Effective electron mass across crystals that contain magnesium: locating a wanted value

Our target is an effective electron mass of 0.394 mₑ, with a tolerance of 0.010 mₑ, somewhere among 10 crystals that contain magnesium. We calculate the candidates one by one with AM05 in SIESTA. Earlier calculations have already provided the minimum direct gap of these candidates. They are listed here.

```
candidate,structure,minimum direct gap (eV)
Mg2SeS,P-4m2,2.90
KMgScN2,P-4m2,2.52
Mg2SiGeO6,Cm,3.40
Mg3ZnSe4,P-43m,2.30
RbMg4As2P,P4/mmm,1.45
MgZn3Te2Se2,P3m1,0.83
Mg3HgSe2S2,Cmm2,1.72
MgCd2HgSe4,Cm,0.70
Mg3ZnSn2O8,R-3m,1.19
Mg2Zn3Se5,R3m,1.65
```

For crystals that contain magnesium, earlier results suggest that the effective electron mass is mostly larger when the minimum direct gap is larger. The choice of candidates follows this trend. The search begins with Mg3HgSe2S2, whose effective electron mass is 0.175 mₑ. The result is below the target. We move to a crystal with a larger minimum direct gap, Mg2SiGeO6 at 3.40 eV, and obtain 0.404 mₑ. That settles it after two runs: this crystal is the one we were looking for.